**Control of film height in HfTeS (single layer) by biaxial strain in its plane**

At which biaxial strain in its plane does the film height of HfTeS (single layer) reach 3.064 Å, within 0.007 Å? This is answered by calculations with PBEsol in VASP 6.6.1. The setting can take only the values 0, +1.2, +2.4 and +3.6 %, and each run uses one of these.

The search starts at 0 %. The result there is 3.201 Å. An extreme setting was used first, and the value it produced is above the target. Because no setting lies further out, the search proceeds inward to +1.2 %, which gives 3.156 Å. The last two results, joined by a straight line, meet the target at about +3.7 %. At +3.6 %, the available setting closest to this, the result is 3.066 Å. This agrees with the target of 3.064 Å to within the tolerance, which ends the search after three runs.